**Controlling the band gap of Si4SnC5 (Imm2) with the biaxial strain in the (001) plane: a worked exercise**

Our target is a band gap of 0.963 eV for Si4SnC5 (Imm2), with a tolerance of 0.005 eV. The quantity to vary is the biaxial strain in the (001) plane. Calculations are done with LDA in GPAW. All crystal structures had been optimized with PBEsol before the calculations. Only the settings -1, -0.5, 0, +0.5 and +1 % are available for the calculations.

We begin at 0 %. The result is 0.881 eV. We are below the target. To find the direction, we make a second run at −0.5 %. It yields 0.815 eV.

A straight line through the last two runs reaches the target at about +0.62 %. The nearest available setting is +0.5 %. It gives 0.948 eV. We keep going in the same direction, to +1 %. The value there is 0.974 eV. The results for +0.5 % and +1 % lie on either side of 0.963 eV. These two settings are neighbours. Neither is within the tolerance. We therefore keep +1 %, whose result is 0.974 eV. The target would be reached at about +0.79 % on a straight line between them.